Among 10 crystals with the rock-salt structure that contain carbon, one is sought with a mean nearest-neighbour distance of 2.178 Å, within 0.010 Å. Since each mean nearest-neighbour distance must be calculated with r2SCAN in GPAW, the candidates are taken one by one.

For all candidates, the mean atomic mass is known in advance:

| candidate | mean atomic mass (u) |
|---|---|
| VC | 31.5 |
| GeC | 42.3 |
| MoC | 54.0 |
| SnC | 65.4 |
| NbC | 52.5 |
| HfC | 95.3 |
| TaC | 96.5 |
| ZrC | 51.6 |
| TiC | 29.9 |
| SiC | 20.0 |

For crystals with the rock-salt structure that contain carbon, earlier results indicate that a higher mean atomic mass mostly goes with a larger mean nearest-neighbour distance, and the choice of candidates is guided by this. The calculation for ZrC, the first candidate, yields 2.354 Å. Too high. We move to a lower mean atomic mass and take TiC, whose mean atomic mass is 29.9 u. The result is 2.166 Å. From the last two results, a linear estimate places the target near a mean atomic mass of 31.3 u. VC, with 31.5 u, is the nearest candidate left and gives 2.078 Å. This departs from the rule of thumb: VC lies further from the target. The mean atomic mass is thus not the only factor, and the search proceeds. Since the value lies below the target, GeC follows, with its higher mean atomic mass of 42.3 u. It yields 2.173 Å. This agrees with the target of 2.178 Å within the tolerance, which identifies the crystal sought after four runs.